**Share of Al replaced by Sc and the band gap of Al3B5N8 (Cm)**

The task for Al3B5N8 (Cm) is to find the share of Al replaced by Sc that brings its band gap to 3.14 eV, within 0.07 eV, using PBEsol calculations in Quantum ESPRESSO 7.5. Runs can be done at 0, 33.3, 66.7 and 100 % only.

Starting point 100 % yields 1.71 eV.

Undershoot on run one, taken at the limit of the settings. Moving inward to 66.7 %, the value is 1.94 eV.

That step went the right way but not far enough, so the next run goes further, to 33.3 %. It gives 2.23 eV.

Going further in the same direction, to 0 %, gives 3.13 eV, since the last step did not go far enough.

Close enough to 3.14 eV. Done after four runs.